This search identifies, among 12 crystals of three elements, a crystal whose maximum zone-centre phonon frequency without LO shift equals 378.2 cm⁻¹ within 20.0 cm⁻¹, calculating one candidate at a time (PET-MAD-S 1.6, UPET 0.3.1). The volume per atom of each candidate is known from earlier calculations, as listed below.

```
candidate  structure  volume per atom (Å³)
TaWMo2          P2/m                16.280
LuPdGe        P6_3mc                18.573
K2MgI4        I4/mmm                42.085
TaAlRu          Amm2                15.287
GeSn4C3         Amm2                18.905
WMoN2           Pnnm                 9.981
Si12Ge3Sn        R3m                21.435
Ta3VSe10          Cm                29.476
Ga3AsN2       Cmc2_1                14.382
Hf3W2C5        I-4m2                14.498
TaNb2P3           Cm                15.895
ScNbH2          Pmmm                11.627
```

Earlier results for crystals of three elements show that a larger volume per atom mostly goes with a lower maximum zone-centre phonon frequency without LO shift, which guides the choice. The calculation begins with Ga3AsN2 and yields 600.8 cm⁻¹. To lower the result, the next candidate has a larger volume per atom: LuPdGe at 18.573 Å³, yielding 201.0 cm⁻¹. Linear estimation suggests a volume per atom of about 16.715 Å³. Among those left, TaWMo2 (16.280 Å³) is closest, with a result of 217.0 cm⁻¹. This is too low, so a crystal with a smaller volume per atom follows: Hf3W2C5 (14.498 Å³), giving 723.3 cm⁻¹. The value is too high. TaNb2P3, with a larger volume per atom (15.895 Å³), gives 376.5 cm⁻¹. This crystal fulfils the requirement, and the search is complete after five runs.